The question for this entry: which of 13 crystals that contain nitrogen has a bulk modulus of 83.6 GPa, within 6.0 GPa? We calculate the bulk modulus with PBEsol in VASP 6.6.1, one candidate at a time. The following table collects the formation energy of the candidates from earlier calculations.

```
candidate	structure	formation energy (eV/atom)
ScInN2	P4/mmm	-0.91
HgNO3	R3m	-0.25
YAl2InN4	P2/m	-0.97
HfBN2Cl	I-4m2	-1.26
ZnCdNF	P3m1	-0.59
TiZnN2	I-42d	-0.96
Y2ScGaN4	P-42m	-1.25
Sr2ZnN2	I4/mmm	-0.66
AlIn2As2N	I-4m2	-0.09
ScNO4	I4_1/amd	-1.49
NbMo2CN2	P-6m2	-0.77
YSc2In2N5	Immm	-1.10
ScAlN2	Pmmn	-1.66
```

A useful guide for crystals that contain nitrogen: in earlier results, a higher formation energy mostly came with a lower bulk modulus. We choose candidates with this in mind.

Our first calculation is for Y2ScGaN4: 131.9 GPa.

To bring the value down we choose a higher formation energy: YAl2InN4 has -0.97 eV/atom and gives 204.8 GPa.

The value for YAl2InN4 moved the wrong way, which shows that the formation energy is not the whole story. We keep going. To bring the value down we choose a higher formation energy: HgNO3 has -0.25 eV/atom and gives 29.2 GPa.

A linear estimate from the last two results points to a formation energy of about -0.47 eV/atom. The closest remaining candidate is ZnCdNF, at -0.59 eV/atom. It gives 81.8 GPa.

Target reached: ZnCdNF comes out at 81.8 GPa, close enough to 83.6 GPa.